The search covers 14 crystals that contain phosphorus and stops at one whose effective hole mass is 0.240 mₑ, within 0.020 mₑ. Calculations use r2SCAN in VASP 6.6.1, one candidate per run. For each candidate, the band gap is already known from earlier calculations:

```
candidate          band gap (eV)
Cd3P2 (Ia-3)                 0.5
Ga7As6P (R3)                 1.1
FePI (Pmn2_1)                0.6
B4PN3 (Pm)                   1.3
GaIn2SbP2 (P3m1)             0.4
AlGa2As2P (Pm)               1.7
Li3P (P6_3/mmc)              1.1
Al3Ga2InP6 (P31m)            1.9
In5As2P3 (C2)                0.6
Al3Ga2As3P2 (R3m)            1.6
GaIn5As3P3 (Cm)              0.6
Ga4SbAsP2 (Cm)               0.5
InP (zinc blende)            1.0
AlGaIn4As3P3 (Cm)            0.8
```

Earlier results for crystals that contain phosphorus show that those with a larger band gap mostly have a larger effective hole mass. The search uses this to choose the next candidate. For GaIn5As3P3, the first candidate, the result is 0.109 mₑ. The result is too low, so the next candidate has a larger band gap: InP, with 1.0 eV. It gives 0.167 mₑ. The linear estimate from the last two results is a band gap of about 1.5 eV. The closest remaining candidate is Al3Ga2As3P2, with 1.6 eV. It gives 0.245 mₑ. The value meets the target 0.240 mₑ within the tolerance, so this crystal is the result of the search.